Finding the strain along [0001] under uniaxial stress at which GaInBP3 (P3m1) reaches a given minimum direct gap

The task is to determine at which strain along [0001] under uniaxial stress the minimum direct gap of GaInBP3 (P3m1) comes to 0.38 eV within 0.01 eV. Each run is an r2SCAN+D3(BJ) calculation in GPAW. In this exercise the calculations can be carried out only at the settings -3, -2, -1 and 0 %, so the answer must be chosen from among these values.

Starting at 0 %, we find 0.43 eV. The value from the first run, made at an extreme setting, is too high. Because no setting lies further out on that side, the search must turn toward the others, and the next run, with -2 %, gives 0.38 eV. This is within the tolerance of the target, so the search ends here.